### Finding a crystal with a target effective electron mass among crystals of two elements

We search among 16 crystals of two elements for a crystal with an effective electron mass of 0.59 mₑ, within 0.02 mₑ. We calculate the effective electron mass for one candidate at a time with GLLB-SC in GPAW. Before computing these values, we optimize the structures with r2SCAN. The following table collects the minimum direct gap of each candidate as obtained in earlier calculations.

| candidate | structure | minimum direct gap (eV) |
|---|---|---|
| SiS2 | P6_222 | 3.63 |
| BeTe | zinc blende | 4.93 |
| InP | zinc blende | 1.37 |
| LiBr | rock salt | 8.42 |
| SnC | zinc blende | 1.12 |
| GaAs | wurtzite | 0.96 |
| BeSe | P4_2/mnm | 5.10 |
| Au2O3 | Fdd2 | 2.20 |
| RbI | rock salt | 7.32 |
| CaBr2 | rutile | 8.01 |
| In2Se3 | Pnma | 1.89 |
| AlAs | zinc blende | 3.32 |
| BaS | rock salt | 4.63 |
| CdP2 | I4_122 | 2.02 |
| SiO2 | C222_1 | 10.09 |
| AlP | zinc blende | 4.74 |

Among crystals of two elements, earlier results indicate that the minimum direct gap and the effective electron mass mostly rise together, with a larger minimum direct gap pointing to a larger effective electron mass. This guides the search.

For GaAs, the first candidate, the calculation gives 0.05 mₑ.

The value falls short of the target. We therefore choose RbI, whose minimum direct gap is larger at 7.32 eV, and obtain 0.38 mₑ.

This is too low, so we turn to a crystal with a larger minimum direct gap: SiO2, with a minimum direct gap of 10.09 eV, gives 0.59 mₑ.

With this result inside the tolerance, the search identifies this crystal and concludes after three runs.